The search covers 14 crystals that contain titanium, looking for a shear modulus of 63.89 GPa within 6.00 GPa. I calculated the shear modulus for one candidate at a time, with PET-OMAD-S in UPET. Here is the formation energy of each candidate, taken from earlier calculations:

| candidate | formation energy (eV/atom) |
|---|---|
| Hf3Ti5N8 (Pmmm) | -1.928 |
| Ti6ZnSn (P-6m2) | -0.215 |
| Sc7Ti (P-6m2) | 0.041 |
| TiMoSiGe (P3m1) | -0.371 |
| TiSnAs2Te2 (Imm2) | -0.308 |
| TiMo2N3 (P2/m) | -0.829 |
| TiIrSb (half-Heusler) | -0.783 |
| TiNb2B6 (R-3m) | -0.911 |
| Ti4B3C (Pm) | -0.866 |
| HfTiMoN3 (P3m1) | -1.375 |
| TiS (WC type) | -1.659 |
| TiSnS4 (Imma) | -0.837 |
| TiNbAl4CuRu (P-4m2) | -0.306 |
| Ti4BeRu3 (Im-3m) | -0.543 |

The choice is guided by earlier results for crystals that contain titanium: in those, a higher formation energy mostly came with a lower shear modulus.

I started with Sc7Ti, which gives 30.98 GPa.

The result is below the target. I therefore moved to a crystal with a lower formation energy, namely TiNbAl4CuRu (-0.306 eV/atom), which gives 32.18 GPa.

Too low, so the next choice is a crystal whose formation energy is lower. That is Ti4BeRu3, at -0.543 eV/atom, and it comes out at 85.27 GPa.

A linear estimate from the last two runs gives a formation energy of roughly -0.448 eV/atom. The nearest crystal still available is TiMoSiGe (-0.371 eV/atom), with a result of 66.97 GPa.

This is close enough to the target of 63.89 GPa, so the search ends here, after four runs.